I wanted the biaxial strain in the (010) plane at which MnMoO4 (Cmmm) has a density of 6.034 g/cm³, to within 0.007 g/cm³. To find it, I ran LDA in VASP. Runs are possible at -0.5, 0, +0.5 and +1 % and at no other settings.

At -0.5 % the result is 6.177 g/cm³.

The result so far is too high. Since stretching a crystal usually lowers its density, I moved to 0 %, which gives 6.128 g/cm³.

A straight line through the last two runs reaches the target at about +0.96 %. The nearest setting available is +1 %, which gives 6.032 g/cm³.

This lies within the tolerance, which ends the search after three runs.